Among 12 crystals of space group P-62m that contain oxygen, we look for one whose density comes to 3.681 g/cm³, with a tolerance of 0.100 g/cm³. We compute the density candidate by candidate, using MACE-MPA-0 in MACE. Before the search, we collect the known mean atomic mass of every candidate in a table.

```
candidate,mean atomic mass (u)
TiO,31.93
Sr2H3NO6,24.02
Hf3Sn3O2,115.45
Ba2H3NO6,32.31
BaSr5O6,55.95
ZrTi5O6,35.55
K3Nb3B2O12,30.48
Y3TiO6,41.06
Li4Te6CO,68.45
ZrO,53.61
NaO,19.49
CaCd5O6,58.18
```

Earlier results for crystals of space group P-62m that contain oxygen show that those with a higher mean atomic mass mostly have a higher density. I use this to guide the choice.

The search opens with CaCd5O6, which gives 5.974 g/cm³.

This is above the target, so we pick a crystal with a lower mean atomic mass next: K3Nb3B2O12, with a mean atomic mass of 30.48 u. It gives 3.683 g/cm³.

The result falls within the tolerance, so this is the crystal the search is after.